Calculations with PET-MAD-S 1.6+D3(BJ) in UPET are used to identify which of 13 crystals that contain phosphorus reaches a density of 3.7 g/cm³, within 0.2 g/cm³. The candidates are treated one at a time.

For each candidate, the mean atomic mass is available in advance, as shown here.

```
candidate	structure	mean atomic mass (u)
Al3GaP4	P6_3mc	34
Al5GaP6	Pm	33
Li2Mo6P3Cl3	Pm	56
AlGaIn2As2P2	Fmm2	67
Al3InP4	R3m	40
RuAsP	Pmn2_1	69
AlGaInBP4	Cm	43
HfGaP2F	P-6m2	66
Al3SbAsP	Cm	51
B4P3N	Pmm2	19
BiPTe2Se	R3m	115
RuP3	P-1	48
Al2Ga5As5P2	R3m	60
```

Among crystals that contain phosphorus, previous calculations indicate that a higher mean atomic mass usually goes with a higher density. This trend informs which candidate to examine next.

For Al3GaP4, the first crystal examined, the result is 2.8 g/cm³. Too low, then. Moving to a higher mean atomic mass leads to RuP3 (48 u), for which the calculation returns 5.3 g/cm³. Linear estimation gives a mean atomic mass of about 39 u for the target. Among the candidates left, Al3InP4 lies nearest at 40 u, and its result is 3.1 g/cm³. The target should lie near a mean atomic mass of 42 u, by a straight line through the last two results. AlGaInBP4 has 43 u, the nearest value left. The calculation gives 3.8 g/cm³. This crystal is therefore the one sought, and the search ends here.